Question: which of 12 crystals that contain hafnium has a density of 7.43 g/cm³, within 0.30 g/cm³? The density is calculated for one candidate at a time with MACE-MPA-0 in MACE 0.3.16. The mean atomic mass of every candidate is already known and is listed below.

| candidate | structure | mean atomic mass (u) |
|---|---|---|
| HfVO4 | Pmc2_1 | 48.9 |
| HfTiNi2Si2 | P-4m2 | 66.7 |
| HfWSi4 | Amm2 | 79.1 |
| HfTa3O8 | P4/mmm | 70.8 |
| HfO2 | P4_2/nmc | 70.2 |
| HfMoO5 | Pmc2_1 | 50.6 |
| ZrHf2TiS8 | C222 | 62.7 |
| HfSnO4 | C2/m | 60.2 |
| ZrHfTi6Si8 | Cmmm | 48.8 |
| Zr2HfTiN4 | Pmm2 | 58.1 |
| Hf4BiAsP2 | P-6m2 | 132.5 |
| HfSiO4 | C2 | 45.1 |

As earlier results for crystals that contain hafnium show, a higher mean atomic mass usually means a higher density. Candidates are chosen with this in mind.

1. The first candidate is HfSnO4, and its density comes out as 7.06 g/cm³.
2. Next, HfTiNi2Si2, picked for its higher mean atomic mass of 66.7 u because the last value was too low. It returns 7.28 g/cm³.

Target of 7.43 g/cm³ met. This crystal is the one the search was after.